We want a crystal with a mean nearest-neighbour distance of 2.55 Å, within 0.04 Å, from a list of 11 crystals that contain indium. Method: r2SCAN+D3(BJ), program: VASP 6.6.1, one candidate per run. Known mean atomic mass values for the candidates:

\begin{tabular}{lrr}
\hline
candidate & structure & mean atomic mass (u) \\
\hline
ZnIn2S4 & R3m & 60 \\
In5BiTe9 & Cm & 129 \\
In4Se3S & C2/m & 91 \\
In2Ge4O11 & P-1 & 41 \\
AlIn2SbAs2 & Cm & 88 \\
In4SbAs3 & P-43m & 101 \\
InBAsN & Amm2 & 54 \\
In8Se7S & Pm & 94 \\
InSe & R3m & 97 \\
In8Se5S3 & Cm & 88 \\
NbInF8 & Amm2 & 36 \\
\hline
\end{tabular}

Among crystals that contain indium, a higher mean atomic mass mostly goes with a larger mean nearest-neighbour distance in earlier results. We use that to guide the choice. The first run is ZnIn2S4, giving 2.44 Å. Too low, so we chose AlIn2SbAs2, with a higher mean atomic mass of 88 u. It gives 2.55 Å. AlIn2SbAs2 does it, with 2.55 Å. That is two runs in total.